The target is a density of 7.433 g/cm³ for Hf2TiRuO8 (P2), within 0.006 g/cm³, and the setting to find is the biaxial strain in the (100) plane. The runs used MACE-MPA-0 in MACE 0.3.16. The available settings for runs are 0, +0.75, +1.5 and +2.25 %, and no others.

The first run, at 0 %, gives 7.559 g/cm³. The value so far is too high. Since stretching a crystal usually lowers its density, the next run was +0.75 %, which gave 7.513 g/cm³.

From a straight line through the last two points, the target falls at about +2.05 %. At +2.25 %, the nearest setting, the result is 7.430 g/cm³. This lies within the tolerance of the target, which ends the search.